We want the share of Se replaced by S at which MgSe (wurtzite) has a Poisson's ratio of 0.3460, give or take 0.0004, and find it with PET-MAD-S 1.6 in UPET 0.3.1. Any answer must be taken from the settings that can actually be run, which are 0, 33.3, 50, 83.3 and 100 %.

Starting at 83.3 %, the result is 0.3446.

Too low, then, and with one run there is no telling which direction helps. A run at 33.3 % follows and yields 0.3424.

The direction was wrong. A run on the other side, at 100 %, gives 0.3468.

Since 83.3 % and 100 % are next to each other among the settings and the target of 0.3460 lies between their results, there is nothing further to try. Neither is within the tolerance. The nearer result is 0.3468, for 100 %, and a straight line between the two reaches the target at about 94 %.

All of the runs above are collected in the following table, in the order in which they were made.

```
share replaced (%)  Poisson's ratio
83.3                         0.3446
33.3                         0.3424
100                          0.3468
```